For Al2GaAs3 (Imm2), I searched for the pressure that gives a mean nearest-neighbour distance of 2.3896 Å, within 0.0030 Å. The runs used PET-OMAD-S+D3(BJ) in UPET. The runs are limited to 0, 1.5, 3, 4.5 and 6 GPa.

Starting at 0 GPa, I got 2.4322 Å. Right now the value is too high. Since pressure usually brings the atoms closer together, I moved to 3 GPa. The value there is 2.4011 Å. A straight line through the last two runs reaches the target at about 4.1 GPa. The nearest available setting is 4.5 GPa, which gives 2.3876 Å. That result meets the target within the tolerance. No further runs are needed.